### Si3GeO8 (Immm): finding the pressure that gives a chosen minimum optical phonon frequency

For Si3GeO8 (Immm), the aim is a minimum optical phonon frequency of 233 cm⁻¹ within 3 cm⁻¹. The pressure is varied, and each setting is calculated with rigid-ion Morse in LAMMPS. The available settings for this search are 0, 2, 4, 6 and 8 GPa, so the answer has to be taken from these alone.

A first calculation at 0 GPa gives a value of 182 cm⁻¹.

With the first run at the extreme setting and its value too low, there is no room to move outward. The search proceeds with 2 GPa and obtains 201 cm⁻¹.

From a straight line through the latest two values, the target falls at roughly 5.4 GPa. Running the nearest setting, 6 GPa, gives 233 cm⁻¹.

This is within the tolerance of the target, so the search ends here.